For As2Se3 (single layer), the strain along a shortest lattice vector under uniaxial stress is to be found at which the band gap comes to 2.11 eV ± 0.01 eV. Each setting is calculated with HSE06@PBE in GPAW. Structural relaxation was not part of these runs. It had been done before, with PBEsol. The possible settings for a run are limited to -1.6, -0.8, 0, +0.8 and +1.6 %, so the answer has to be found among these values.

A first calculation at +0.8 % returns 2.20 eV. The result exceeds the target. With only one run the direction is unclear, so +1.6 % is tried as a second point and gives 2.24 eV. The last two runs, joined by a straight line, point to roughly −1.00 %. The closest setting that can be used is −0.8 %, and it yields 2.10 eV. The deviation from the target is now within the tolerance. The search therefore ends after three runs.

For reference, every run from the steps above is collected here in the order it was made.

| strain (%) | band gap (eV) |
|---|---|
| 0.8 | 2.20 |
| 1.6 | 2.24 |
| −0.8 | 2.10 |